The strain along [100] under uniaxial stress is to be found at which Sr2RuSnO6 (I4/m) has a transverse strain of 0.391 %, within 0.070 %. Calculations are done with MACE-MPA-0 in MACE. The available settings are limited to -2.4, -1.2, +1.2 and +2.4 %.

The first run is made at -2.4 %. Result: 0.755 %.

So far the result is too high. It is known that a crystal that is stretched in one direction usually shrinks across it. The next setting was therefore -1.2 %, which gave 0.371 %.

With this, the target of 0.391 % is matched within the tolerance. The search ends here.

By interpolation, the exact target of 0.391 % corresponds to about -1.26 %.